**Selecting from point defects in crystals that contain magnesium on the basis of change in volume per atom**

Here 9 point defects in crystals that contain magnesium are searched for a change in volume per atom of -5.37 %, within 0.20 %, with one candidate at a time calculated by r2SCAN in GPAW. Values of the distance to the site's neighbours for all candidates are available from earlier calculations and appear below.

```
candidate	crystal structure	defect	mean distance to neighbours (Å)
MgCd2Hg3Te6	P3m1	16.7% Au	2.7504
Mg7ZnO8	Cmmm	14.3% Au	2.2746
MgSn2Pb3Se6	P3m1	16.7% Sb	2.9198
Mg2Si	antifluorite	P-doped, cell of 24 atoms	2.7832
MgCd3Se2S2	Cmm2	In-doped, cell of 32 atoms	2.6058
MgZnIn4O8	F-43m	12.5% F	2.3315
CaMg3H8	Immm	Au-doped, cell of 24 atoms	1.9189
MgAl2C2	P-3m1	Cu-doped, cell of 45 atoms	2.6687
Mg2Sc	P6_3/mmc	25% Al	3.0852
```

Among point defects in crystals that contain magnesium, a larger distance to the site's neighbours has mostly gone with a smaller change in volume per atom in earlier results, and this guides the search.

To begin with, Mg7ZnO8 with 14.3% Au is calculated and yields 6.79 %.

With the result above the target, MgSn2Pb3Se6 with 16.7% Sb is chosen for its larger distance to the site's neighbours of 2.9198 Å. It gives -0.46 %.

That is too high, so a crystal with a larger distance to the site's neighbours comes next: Mg2Sc with 25% Al, whose distance to the site's neighbours is 3.0852 Å. It gives -5.31 %.

The crystal thus meets the target within the tolerance, and the search ended.